The aim is to find, among 11 crystals of space group P-3m1, a crystal whose elastic constant C12 comes to 45.4 GPa within 6.0 GPa. The elastic constant C12 of one candidate at a time is calculated with PBEsol in the unnamed plane-wave code. The following table lists the candidates together with their mean nearest-neighbour distance, which earlier calculations had already provided.

| candidate | mean nearest-neighbour distance (Å) |
|---|---|
| Cs5RbBr6 | 3.558 |
| TiNb2C3 | 2.194 |
| Cs5RbCl6 | 3.410 |
| Pb3SeS2 | 2.971 |
| Cs5RbF6 | 2.940 |
| Hf2NbCN2 | 2.243 |
| LaGa2N3 | 2.246 |
| Ba5Ta2Nb2O15 | 2.088 |
| Al3Ni2Rh | 2.503 |
| SrMg2Si2 | 2.797 |
| Zr3C2 | 2.267 |

Earlier results for crystals of space group P-3m1 show that those with a larger mean nearest-neighbour distance mostly have a lower elastic constant C12, and this guided the choice of candidates.

The search begins with LaGa2N3, and the calculation gives 127.9 GPa. Since the value lies above the target, the search moves to a larger mean nearest-neighbour distance and takes Pb3SeS2 (2.971 Å), which yields 29.9 GPa. Drawing a straight line through the two most recent results places the target near a mean nearest-neighbour distance of 2.856 Å. The nearest remaining candidate is SrMg2Si2 (2.797 Å), which yields 43.4 GPa. That result matches the target of 45.4 GPa, so this crystal is the one that was sought.